Here we're looking for the biaxial strain in the (0001) plane that gives Si7Sn (P3m1) a density of 3.09 g/cm³, within 0.01 g/cm³. The calculations are done with PET-MAD-S 1.6 in UPET 0.3.1. We can only run it at -2, -1, 0, +1 and +2 %, so those are the settings to pick from.

Starting at 0 %, we get 3.00 g/cm³. We know that stretching a crystal usually lowers its density. With the current value too low, the sensible next step is -1 %, and that gives 3.05 g/cm³. A straight line through the last two runs hits the target at about -1.8 %. The nearest setting we can use is -2 %, which gives 3.10 g/cm³. That's within the tolerance of the target, so we can stop here.

Here are all the runs from above, in the order we did them.

| strain (%) | density (g/cm³) |
|---|---|
| 0 | 3.00 |
| -1 | 3.05 |
| -2 | 3.10 |